### Finding the strain along [001] under uniaxial stress that gives Li2TaNbO6 (C2) a chosen band gap

For Li2TaNbO6 (C2), the question is which strain along [001] under uniaxial stress gives a band gap of 5.728 eV within 0.007 eV. It is answered with HSE06@PBE calculations, run in GPAW. All structures used here had first been relaxed with PBEsol. Runs are possible at -1, -0.5, 0, +0.5 and +1 %, and not at any setting in between.

Starting at 0 %, the calculation gives 5.744 eV. This lies above the target. To see which way the value moves, a second run is made at +0.5 %, which gives 5.771 eV. Drawing a straight line through the two latest points puts the target at roughly -0.30 %. At -0.5 %, the nearest available setting, the result is 5.710 eV. No setting reaches the target of 5.728 eV. The neighbouring settings -0.5 % and 0 % give results on either side of it, but neither lies within the tolerance. The closer of the two is 0 %, with 5.744 eV. A straight line between the two results crosses the target at about -0.24 %.